The aim is to identify, among 10 crystals that contain chromium, a crystal whose formation energy is −2.016 eV/atom to within 0.060 eV/atom. Candidates are calculated one after another with PBEsol using VASP 6.6.1.

Each candidate's mean nearest-neighbour distance has already been calculated. The values are given in the table below.

```
candidate             mean nearest-neighbour distance (Å)
Mg4Cr4P4BrCl3 (Imm2)                               2.4104
CrSbO3 (R3c)                                       1.9875
CrCo2Si (Heusler)                                  2.4102
Nb2CrWN4 (Amm2)                                    2.1439
MgCr4O8 (R-3m)                                     1.9464
KCrAs2S7 (C2)                                      2.3033
MnCr2O4 (spinel)                                   1.9892
CrSe (wurtzite)                                    2.4748
CrMoN2 (P4/mmm)                                    2.0895
MnCrP8 (C2)                                        2.2114
```

For crystals that contain chromium, earlier results indicate that mean nearest-neighbour distance and formation energy mostly rise together. Candidates with a larger mean nearest-neighbour distance are therefore expected to have a higher formation energy. The first candidate is MnCr2O4, with a formation energy of −1.864 eV/atom. As the result exceeds the target, the next candidate should have a smaller mean nearest-neighbour distance. MgCr4O8, with 1.9464 Å, yields −2.036 eV/atom. This value lies within the tolerance, which identifies the crystal sought. The search stops after two runs.